Searching crystals of the Cu3Au type for a target maximum atomic spin moment

Target: a maximum atomic spin moment of 0.320 μB, within 0.080 μB, from a pool of 11 crystals of the Cu3Au type. Each run covers one candidate, using LDA in VASP.

Below, each candidate is listed with its density of states near the Fermi level from earlier calculations.

```
candidate  DOS within 0.2 eV of the Fermi level (states/eV per atom)
NiPt3                                                            1.6
FeCo3                                                            2.0
ZnFe3                                                            1.0
Ni3Pt                                                            1.8
LiFe3                                                            0.8
Fe3Ag                                                            1.2
Fe3W                                                             1.4
Ni3Au                                                            1.7
Ce3Sn                                                            3.3
Fe3Ge                                                            1.2
TiCo3                                                            1.4
```

The choice is guided by earlier results for crystals of the Cu3Au type: where the density of states near the Fermi level is higher, the maximum atomic spin moment is mostly smaller.

Starting from ZnFe3, the calculated maximum atomic spin moment is 1.906 μB. Too high. Moving to a higher density of states near the Fermi level, we try FeCo3 (2.0 states/eV per atom) and get 1.439 μB. The value lies above the target. Next is Ce3Sn, whose density of states near the Fermi level of 3.3 states/eV per atom is higher, and it gives 0.368 μB. This crystal is the one sought, so the search ends after three runs.